**Finding the strain along [010] under uniaxial stress that gives Ti2NClF2 (Pmmm) a target density**

The task is to find the strain along [010] under uniaxial stress that gives Ti2NClF2 (Pmmm) a density of 3.93 g/cm³, to within 0.01 g/cm³. The runs use PET-OMAD-S in UPET. Calculations are available only at the following settings: -3, -2, -1 and 0 %.

The search begins at 0 %, with a result of 3.84 g/cm³. So far the result is too low. It is known that stretching a crystal usually lowers its density. The search therefore continues with −2 % and obtains 3.90 g/cm³. Drawing a straight line through the last two results puts the target near −3.0 %. At the nearest setting, −3 %, the result is 3.93 g/cm³. That falls within the tolerance, which ends the search. It took three runs in total.